### Looking through crystals that contain lithium for a given maximum zone-centre phonon frequency without LO shift

We look among 8 crystals that contain lithium for one with a maximum zone-centre phonon frequency without LO shift of 468.62 cm⁻¹, within 20.00 cm⁻¹. The maximum zone-centre phonon frequency without LO shift is calculated with PBEsol in VASP 6.6.1, one candidate after another. The table below lists the volume per atom of each candidate, as known from earlier calculations.

<table>
<tr><th>candidate</th><th>structure</th><th>volume per atom (Å³)</th></tr>
<tr><td>LiIn3Sb2Te2</td><td>P-4m2</td><td>33.456</td></tr>
<tr><td>Li2TaNbO6</td><td>Amm2</td><td>13.922</td></tr>
<tr><td>LiAlSn</td><td>half-Heusler</td><td>21.653</td></tr>
<tr><td>LiInC</td><td>P6_3/mmc</td><td>14.695</td></tr>
<tr><td>LiTa2Mo</td><td>Heusler</td><td>15.907</td></tr>
<tr><td>LiNO2</td><td>Imm2</td><td>10.069</td></tr>
<tr><td>LiAg2Sb</td><td>Heusler</td><td>18.267</td></tr>
<tr><td>Li2AuSn</td><td>F-43m</td><td>16.669</td></tr>
</table>

Earlier results for crystals that contain lithium show that those with a larger volume per atom mostly have a lower maximum zone-centre phonon frequency without LO shift. We use this to guide the choice among the candidates. The first candidate is LiAg2Sb. Its maximum zone-centre phonon frequency without LO shift is 250.56 cm⁻¹. The result lies below the target, and we therefore turn to a crystal with a smaller volume per atom: Li2TaNbO6, whose volume per atom is 13.922 Å³. It gives 878.60 cm⁻¹. If the value changed linearly with the volume per atom, the target would lie at about 16.758 Å³. Of the candidates still open, Li2AuSn (16.669 Å³) is the closest, and it gives 345.22 cm⁻¹. The linear estimate from the last two results is a volume per atom of about 16.033 Å³. Among the remaining crystals, LiTa2Mo, with 15.907 Å³, is nearest, and its value is 459.09 cm⁻¹. With this value inside the tolerance, the search is complete after four runs, and this crystal is the one sought.